Among 11 crystals that contain nickel, a crystal with a maximum zone-centre phonon frequency without LO shift of 231 cm⁻¹, within 5 cm⁻¹, is sought. Candidates are calculated one after the other with PET-OMat-S in UPET.

The table below lists the known mean atomic mass of each candidate.

| candidate | structure | mean atomic mass (u) |
|---|---|---|
| Fe3Ni4Pd2Pt3 | Pmm2 | 100.0 |
| Co4NiRh | P3m1 | 66.2 |
| Ni3Sn | Fm-3m | 73.7 |
| Fe2CoNi4Pt | Pmmm | 75.1 |
| FeCo2Ni | I-4m2 | 58.1 |
| ZnNiCuAu | F-43m | 96.1 |
| Fe3Ni8Pt | Pmmm | 69.3 |
| GaNi2Sb | Pmn2_1 | 77.2 |
| TiNi2O4 | spinel | 32.7 |
| Sc3Al3Ga2Ni | P-62m | 46.0 |
| CoNi4Pd5 | P-6m2 | 82.6 |

Among crystals that contain nickel, a higher mean atomic mass has mostly been found together with a lower maximum zone-centre phonon frequency without LO shift in earlier results. The choice of the next candidate is guided by this. A first calculation was made for Sc3Al3Ga2Ni, giving 354 cm⁻¹. The last result lies above the target, which points to a crystal with a higher mean atomic mass. Co4NiRh, at 66.2 u, produces 265 cm⁻¹. From a straight line through the last two points, the target is expected at a mean atomic mass of about 73.9 u. The run was made for Ni3Sn, whose mean atomic mass of 73.7 u is closest, giving 230 cm⁻¹. This crystal is therefore taken to be the one sought, and the search is concluded after three runs.